Task: among 11 crystals of space group P3m1, find one whose mean nearest-neighbour distance is 2.55 Å, within 0.03 Å. Candidates are computed one after another. We use r2SCAN+D3(BJ)-ATM in the unnamed code. The table below lists the known mean atomic mass of each candidate.

| candidate | mean atomic mass (u) |
|---|---|
| AlInSbAs | 84.6 |
| GaCuO2 | 41.3 |
| InBPN | 42.7 |
| SiSeS | 46.4 |
| In3B5N8 | 31.9 |
| GeSeS | 61.2 |
| TiSn2Se3S3 | 68.7 |
| MgZnO2 | 30.4 |
| SnSeS | 76.6 |
| Al2GaSb3 | 81.5 |
| Al3B5N8 | 15.4 |

Earlier results for crystals of space group P3m1 show a pattern. Those with a higher mean atomic mass mostly have a larger mean nearest-neighbour distance. This guides the choice. The search begins with SnSeS. It gives 2.63 Å. The result lies above the target. So we move to a lower mean atomic mass. TiSn2Se3S3, with 68.7 u, gives 2.57 Å. This crystal meets the target of 2.55 Å. The search stops here.